How the minimum direct gap of Al3In5AsP7 (Cm) depends on biaxial strain in the (001) plane: status of the search

The question for Al3In5AsP7 (Cm) is at which biaxial strain in the (001) plane its minimum direct gap reaches 1.27 eV, within 0.01 eV. I am answering it with vdW-DF-C09 calculations in SIESTA. The crystal structures used here had already been relaxed with PBEsol before I ran these calculations. I have set up calculations at -3, -1.5, 0, +1.5 and +3 % only. Settings between these values are not possible.

At 0 % I get 1.30 eV. The value is above the target, and with a single point I cannot tell which way to move. I tried +3 % next and got 1.11 eV. With the target bracketed by 0 % and +3 %, I chose +1.5 % between them. The result is 1.26 eV. Since this is within the tolerance, no further runs were needed.

The runs described in this report are summarised below in the order they were made.

| strain (%) | minimum direct gap (eV) |
|---|---|
| 0 | 1.30 |
| 3 | 1.11 |
| 1.5 | 1.26 |